Matching a target formation energy among crystals of three elements

Among 11 crystals of three elements, we look for a crystal whose formation energy equals -0.88 eV/atom within 0.08 eV/atom. Each candidate is calculated in turn with SevenNet-l3i5 in SevenNet. We list the known mean atomic mass of all candidates below.

```
candidate         mean atomic mass (u)
LiNbO3 (Pnma)                       30
SiGeO4 (P2_1/c)                     27
NaAu7O4 (C2/m)                     122
ZnSO4 (F-43m)                       27
CaTiN2 (P-6m2)                      29
Al7Co4Ag3 (P3m1)                    53
Pt8Si7Ge (Pm)                      114
In5BN6 (Cm)                         56
TiTaAl2 (Amm2)                      71
NiRuSi2 (P2_1)                      54
Mn3FeSi4 (R3)                       42
```

The choice follows a trend from earlier results for crystals of three elements: those with a higher mean atomic mass mostly show a higher formation energy.

1. The search begins with SiGeO4, which yields -2.09 eV/atom.
2. Since the result is too low, the next candidate has a higher mean atomic mass. For TiTaAl2 (71 u), we obtain -0.34 eV/atom.
3. The last two results place the target at a mean atomic mass of about 57 u on a straight line. Nearest among the remaining crystals is In5BN6 (56 u), which gave 0.04 eV/atom.
4. The calculation for In5BN6 runs against the rule of thumb and moves away from the target, so factors besides mean atomic mass play a role. We continue. Since the result is too high, the next candidate has a lower mean atomic mass. For CaTiN2 (29 u), we obtain -0.89 eV/atom.

With this result, the search finds the crystal that matches the target of -0.88 eV/atom.